Which of 11 crystals that contain aluminium has a bulk modulus of 166.5 GPa, within 5.0 GPa? We calculate the bulk modulus for one candidate at a time with MACE-MPA-0 in MACE.

The table below shows the formation energy of each candidate, as found in earlier calculations.

| candidate | structure | formation energy (eV/atom) |
|---|---|---|
| Al2CoRu | Heusler | -0.65 |
| Al5CoIr | Cm | -0.36 |
| NbAlPb2O6 | P4/mmm | -2.23 |
| Al2Ga3AsP4 | Cm | -0.49 |
| ScAl2InO6 | P-3m1 | -2.91 |
| Al2SbAs | Cm | -0.30 |
| Al2GaIn3As6 | P-4m2 | -0.32 |
| Al10Co3PtRh | Pm | -0.53 |
| LiAlAg2 | P4/mmm | -0.19 |
| Al3P2N | Imm2 | -0.79 |
| Al4FeHgS8 | F-43m | -0.80 |

Earlier results for crystals that contain aluminium link the two properties: a higher formation energy usually means a lower bulk modulus. We use this to choose.

We start with Al2Ga3AsP4, which gives 85.3 GPa.

This lies below the target. We move to a lower formation energy and pick NbAlPb2O6 (-2.23 eV/atom). It gives 166.2 GPa.

So this crystal is the one. The search took two runs.